Picking from point defects in crystals that contain aluminium a crystal with the right change in volume per atom

To find a crystal with a change in volume per atom of 3.2 % (within 0.3 %) among 11 point defects in crystals that contain aluminium, I ran MS2 calculations in VASP, one candidate after another.

The table below gives the distance to the site's neighbours for each candidate, taken from earlier calculations.

| candidate | crystal structure | defect | mean distance to neighbours (Å) |
|---|---|---|---|
| BaAl9Fe2 | P6/mmm | 25% Cu | 2.521 |
| AlGaPN | P3m1 | 25% Pb | 2.444 |
| ScAlN2 | Cm | 16.7% Sr | 2.430 |
| ZrHf3Al2N2 | P3m1 | 12.5% Ga | 3.046 |
| SrAl2Si2 | P-3m1 | Cd-doped, cell of 30 atoms | 2.658 |
| ZrAlCu | Imma | 25% Hf | 3.031 |
| Ti2AlC | P6_3/mmc | 25% Sn | 3.003 |
| Al4Ni3Cu | R-3m | 25% Ga | 2.654 |
| AlGa3In2N6 | P3m1 | 16.7% Ge | 2.469 |
| Ti2Al3Ru | I-4m2 | 8.33% Ge | 2.871 |
| ZrAlNi | P-62m | 11.1% Ga | 2.816 |

For point defects in crystals that contain aluminium, previous results suggest that where the distance to the site's neighbours is larger, the change in volume per atom is mostly smaller. I let that guide the search. I started with ZrAlCu with 25% Hf, which came out at -0.8 %. With the result too low, I turned to ZrAlNi with 11.1% Ga, which has a smaller distance to the site's neighbours (2.816 Å), and obtained -0.4 %. Since the result is below the target, I picked Al4Ni3Cu with 25% Ga, whose distance to the site's neighbours is smaller, at 2.654 Å. It came out at 0.1 %. That is too low, so the next candidate had a smaller distance to the site's neighbours: AlGa3In2N6 with 16.7% Ge, at 2.469 Å. It gave 12.7 %. Being above the target, this pointed towards a larger distance to the site's neighbours, so I took BaAl9Fe2 with 25% Cu next, with a distance to the site's neighbours of 2.521 Å, and got 0.7 %. No luck, I'm sorry to say. The search is done, and whilst the results and the guiding rule suggest a distance to the site's neighbours somewhere from 2.469 Å to 2.521 Å, there isn't an untried candidate within those bounds. Of everything tested, BaAl9Fe2 with 25% Cu came nearest, at 0.7 %.